### Volume per atom of Ni (fcc) versus strain along [111] under uniaxial stress: search for a target value

For Ni (fcc), the strain along [111] under uniaxial stress giving a volume per atom of 10.832 Å³ (within 0.009 Å³) is determined by MEAM calculations in LAMMPS 22 Jul 2025. Runs can be made at -1.5, -0.75, 0, +0.75 and +1.5 % and at no other settings.

The first run, at -0.75 %, gives 10.871 Å³. As the value is too high and stretching a crystal usually gives it more volume, the next run uses -1.5 %. The result is 10.829 Å³. This is within tolerance of the target, 10.832 Å³, and the search ends after two runs. Interpolation between the runs places exactly 10.832 Å³ at about -1.446 %.